Target: a mean nearest-neighbour distance of 2.42 Å for Ga4SbAsP2 (I-4), with a tolerance of 0.01 Å. We vary the pressure and calculate each case with PET-OMat-S in UPET 0.3.1. The available runs are at 0, 1.5, 3 and 4.5 GPa only.

The first run, at 0 GPa, gives 2.44 Å. We are too high at the moment. We know that pressure usually brings the atoms closer together. That points to 3 GPa, which gives 2.40 Å. A straight line through the last two runs reaches the target at about 1.5 GPa. The nearest available setting is 1.5 GPa, and it gives 2.42 Å. The result matches 2.42 Å within the tolerance, which ends the search after three runs.